The pressure is sought at which the volume per atom of Ag3Bi2SbS6 (P-3m1) comes to 20.38 Å³ (tolerance 0.09 Å³). Method: RPBE+D3 in VASP. Runs can be made at 0, 1.5, 3 and 6 GPa only.

First, at 0 GPa, the result is 22.19 Å³.
So far the value is too high, and pressure lowers the volume per atom. This points to 3 GPa, giving 21.19 Å³.
Drawing a straight line through the last two results gives roughly 5.4 GPa. The closest setting, 6 GPa, yields 20.43 Å³.
This is within the tolerance of the target, so the search ends.

The table lists every run above in order of execution.

```
pressure (GPa)  volume per atom (Å³)
0                              22.19
3                              21.19
6                              20.43
```